Which pressure gives HfNbNi2 (P4/mmm) a lattice parameter a of 3.0568 Å, within 0.0020 Å? Calculations with PBEsol in Quantum ESPRESSO 7.5 settle this. We pick the answer from 0, 3, 6 and 9 GPa, because those are the only settings we can run.

The first run, at 6 GPa, gives 3.0260 Å.

So far the result is too low. We know that pressure usually shortens the lattice parameters, so the next run uses 3 GPa and gives 3.0410 Å.

From the last two runs, a linear estimate gives about -0.2 GPa. The nearest setting we can use is 0 GPa, and it gives 3.0569 Å.

That is close enough to the target of 3.0568 Å, and the search ends.